# Finding a crystal with a chosen bulk modulus among crystals that contain magnesium

The goal is to find which of 13 crystals that contain magnesium has a bulk modulus of 179.72 GPa, within 4.00 GPa. The bulk modulus is calculated with MACE-MPA-0 in MACE 0.3.16, one candidate at a time. Earlier calculations give the formation energy for every candidate. We collect them in the following table.

```json
[
  {"candidate": "Mg2SiSnP4 (C2)", "formation energy (eV/atom)": -0.3869},
  {"candidate": "Mg7Hf (Fm-3m)", "formation energy (eV/atom)": 0.0953},
  {"candidate": "MgZnGeS4 (Imma)", "formation energy (eV/atom)": -0.6038},
  {"candidate": "MgGaInO4 (Imma)", "formation energy (eV/atom)": -2.1268},
  {"candidate": "MgZn2CdO4 (R3m)", "formation energy (eV/atom)": -1.7244},
  {"candidate": "Mg8Hg4TeSe4S7 (P3m1)", "formation energy (eV/atom)": -0.9241},
  {"candidate": "MgHg2Te3 (P3m1)", "formation energy (eV/atom)": -0.4189},
  {"candidate": "MgGa2Sb2 (R-3m)", "formation energy (eV/atom)": -0.1509},
  {"candidate": "La4MgP4O (P-43m)", "formation energy (eV/atom)": -1.5686},
  {"candidate": "MgAl4CuO8 (F-43m)", "formation energy (eV/atom)": -2.7811},
  {"candidate": "Lu2MgAl (Heusler)", "formation energy (eV/atom)": -0.2436},
  {"candidate": "Mg2Sn2SeS3 (Pm)", "formation energy (eV/atom)": -0.8371},
  {"candidate": "Mg6ZnCdS8 (P-1)", "formation energy (eV/atom)": -1.1834}
]
```

The choice of candidate follows earlier results. For crystals that contain magnesium, the bulk modulus mostly falls as the formation energy rises.

1. I started with MgZnGeS4. The calculation gives 66.84 GPa.
2. The last result is below the target. So I looked for a lower formation energy. MgAl4CuO8 has a formation energy of −2.7811 eV/atom and gives 180.08 GPa.

The target of 179.72 GPa is met within the tolerance. The search over crystals took two runs.